Selecting from crystals of space group Pm-3m by transverse speed of sound

Which of 9 crystals of space group Pm-3m has a transverse speed of sound of 2.72 km/s, to within 0.08 km/s? To answer this, the transverse speed of sound is calculated for one candidate at a time, with PBE in the unnamed code. Earlier calculations give the mean nearest-neighbour distance for every candidate, as set out in the following table.

| candidate | mean nearest-neighbour distance (Å) |
|---|---|
| Eu3CdO4 | 2.520 |
| CdSn3Te4 | 3.167 |
| ZnSn3Te4 | 3.134 |
| Eu3CoO4 | 2.456 |
| Sc3HfN4 | 2.256 |
| HfTa3C4 | 2.257 |
| Y4Bi3Sb | 3.150 |
| LuSc3S4 | 2.634 |
| ZrIn3N4 | 2.362 |

Among crystals of space group Pm-3m, a larger mean nearest-neighbour distance has mostly gone together with a lower transverse speed of sound in earlier results, and this is used to choose among the candidates.

The first candidate is Eu3CdO4, whose transverse speed of sound comes out as 2.44 km/s.

As the result lies below the target, the next choice is Eu3CoO4, with a smaller mean nearest-neighbour distance of 2.456 Å. It gives 2.63 km/s.

Assuming a straight line through the last two results gives an estimated mean nearest-neighbour distance of 2.426 Å. Of the candidates still open, ZrIn3N4, with 2.362 Å, is closest. It gives 2.89 km/s.

This brings the search to a close after three runs. The target was 2.72 km/s, and the results indicate that the wanted crystal should have a mean nearest-neighbour distance between 2.362 Å and 2.456 Å. Since no untried candidate lies between these values, nothing further is computed. The best approach came from Eu3CoO4, at 2.63 km/s.